**Control of density in Al2CuAgSe4 (I-4) by biaxial strain in the (001) plane**

At what biaxial strain in the (001) plane does the density of Al2CuAgSe4 (I-4) reach 4.94 g/cm³, within 0.01 g/cm³? Calculations with PBEsol in GPAW are used to answer this. The available settings are limited to -2, -1, 0, +1 and +2 %.

The search begins at +2 %, with a result of 4.89 g/cm³. So far the value is too low. The next setting, +1 %, is chosen on the side indicated by the fact that stretching a crystal usually lowers its density, and it gives 4.91 g/cm³. The target is not yet reached in this direction. At 0 %, further on, the value is 4.94 g/cm³. The target is reached at 0 %, where the value is 4.94 g/cm³. In total, three runs were made.

All runs from this section are summarized below in chronological order.

| strain (%) | density (g/cm³) |
|---|---|
| 2 | 4.89 |
| 1 | 4.91 |
| 0 | 4.94 |